We searched 11 crystals of space group R-3m for a maximum zone-centre phonon frequency without LO shift of 608.4 cm⁻¹ (within 20.0 cm⁻¹). The maximum zone-centre phonon frequency without LO shift of each candidate was computed in turn with SevenNet-0+D3(BJ) in SevenNet.

For reference, the table below lists the mean nearest-neighbour distance of each candidate, taken from earlier calculations.

| candidate | mean nearest-neighbour distance (Å) |
|---|---|
| Sb2Te2Se | 2.989 |
| KNa4AgSb2 | 3.001 |
| KNa4AuSb2 | 3.003 |
| Y6ScInN8 | 2.388 |
| Sb2S3 | 2.698 |
| KLaO2 | 2.553 |
| Sb2Te3 | 3.033 |
| GaS | 2.340 |
| Cs2CdS2O6 | 1.909 |
| Sb2Se3 | 2.833 |
| RbKSn2O3 | 2.334 |

Earlier results for crystals of space group R-3m show that those with a larger mean nearest-neighbour distance mostly have a lower maximum zone-centre phonon frequency without LO shift, and we use this to guide the choice among them. The search starts with Sb2Se3, which gives 187.9 cm⁻¹. Since the value is too low, the next candidate should have a smaller mean nearest-neighbour distance. We chose RbKSn2O3, with 2.334 Å, and found 610.5 cm⁻¹. The result falls within the tolerance, so this is the crystal the search was after.